Search over biaxial strain in the (0001) plane for ScMn2Sb2 (P-3m1). Goal: maximum atomic spin moment = 3.453 μB within 0.007 μB. Runs: AM05, SIESTA 5.4.2. Structures relaxed beforehand with PBEsol. Runs are available only at -2.4, -1.2, 0, +1.2 and +2.4 %.

The first calculation, at -1.2 %, gives 3.327 μB. Low by more than the tolerance. Second point at +1.2 %: 3.404 μB.

Estimate by straight line: +2.7 %. Next run at +2.4 %: 3.452 μB. The result is close enough to 3.453 μB. Search ends.

Run list, in order of execution:

| strain (%) | max. spin moment of an atom (μB) |
|---|---|
| -1.2 | 3.327 |
| 1.2 | 3.404 |
| 2.4 | 3.452 |